We determine the biaxial strain in the (001) plane at which the strain normal to the plane of Cu2O (Pn-3m) reaches 1.92 % to within 0.30 %, using PBEsol calculations performed with VASP 6.6.1. The available runs are restricted to settings of -1.5, -0.75, +0.75 and +1.5 %.

The search starts at −0.75 % and returns 1.33 %. The current value is too low. As a crystal that is stretched in a plane usually gets thinner across it, the appropriate next setting is −1.5 %, for which the calculation returned 2.65 %. The search concludes without a suitable setting. Between the neighbouring settings −1.5 % and −0.75 % the result passes through the target of 1.92 %, yet neither value is within the tolerance. Of the two, −0.75 % comes closest, with 1.33 %, and a linear estimate places the target at roughly −1.09 %.